Finding the biaxial strain in the (001) plane at which ZrHfTi2O8 (I-4) reaches a target band gap

To find the biaxial strain in the (001) plane that brings the band gap of ZrHfTi2O8 (I-4) to 3.221 eV (tolerance 0.010 eV), we ran a series of PBE calculations in GPAW. Only the settings -2.4, -1.2, 0, +1.2 and +2.4 % are accessible in the present set of runs.

Starting from 0 %, we obtain 3.159 eV.
A second run at +2.4 %, made because the first value was too low and the direction not yet known, yields 2.999 eV.
From a straight line through the two most recent points, the target lies at roughly −0.9 %. At −1.2 %, the closest setting available, we obtain 3.224 eV.
This lies within the tolerance, and the search for 3.221 eV ended after three runs.